### Searching over biaxial strain in the (001) plane for a target mean nearest-neighbour distance in ZrTi2PtSi4 (Pm)

The aim here is to find the biaxial strain in the (001) plane that gives ZrTi2PtSi4 (Pm) a mean nearest-neighbour distance of 2.4630 Å, within 0.0010 Å. I ran the calculations with PBEsol in VASP 6.6.1. The available settings are -1.5, -1, -0.5 and 0 %. No runs are possible between or beyond these values.

At 0 %, the first run gave 2.4786 Å. The value so far is too high. Since stretching a crystal usually moves its atoms apart, I moved to -0.5 %, which gave 2.4708 Å.

A linear estimate from the last two runs points to about -1.00 %. I used -1 %, the closest available setting, and it gave 2.4634 Å. Since this lies within the tolerance, no further runs were needed. The search took three runs in total.